Among 14 crystals of four elements, the aim is to find one with a longitudinal speed of sound of 7.0 km/s, within 0.2 km/s, by calculating the longitudinal speed of sound with PBE in Quantum ESPRESSO for one candidate after another.

Already known for each candidate is the mean atomic mass, given in the following table.

```
candidate  structure  mean atomic mass (u)
Ca2WMoO8         I-4                 40.66
K2AlAgCl6      Fm-3m                 42.57
Na2TaNbO6     P4/mmm                 41.58
RbKCd2F6       Fm-3m                 46.34
BeCdSi2P4        I-4                 37.69
Sr6BiPN2       Fm-3m                 79.37
YSc2AlN4      P4/mmm                 32.73
ScGaIn2O6      P-6m2                 44.03
Ba2TiPbO6      Fm-3m                 62.57
YSc2In2N5       Immm                 47.85
ZrTiPb2O6     P4/mmm                 64.95
CsRbHfCl6      F-43m                 67.73
KScPBr           R3m                 48.73
ZnAl4CdO8      F-43m                 29.55
```

For crystals of four elements, earlier results indicate that the longitudinal speed of sound is mostly lower where the mean atomic mass is higher. The search uses this as a guide.

1. The search starts with CsRbHfCl6, which gives 2.1 km/s.
2. Since the result is too low, the next candidate has a lower mean atomic mass. This is ZnAl4CdO8, at 29.55 u, and it gives 7.7 km/s.
3. By a linear estimate from the last two results, the target corresponds to a mean atomic mass of about 34.32 u. The closest remaining candidate, YSc2AlN4 at 32.73 u, gives 8.8 km/s.
4. The result for YSc2AlN4 went the wrong way, which shows that the mean atomic mass is not the only thing that counts. The search continues from here. With the result above the target, RbKCd2F6 is chosen for its higher mean atomic mass of 46.34 u. It gives 4.4 km/s.
5. A straight line through the last two results puts the target at a mean atomic mass of about 38.30 u. Of those left, BeCdSi2P4 comes nearest (37.69 u), and it gives 6.8 km/s.

Since this is within the tolerance of the target value, this crystal is the one that was looked for, found after five runs.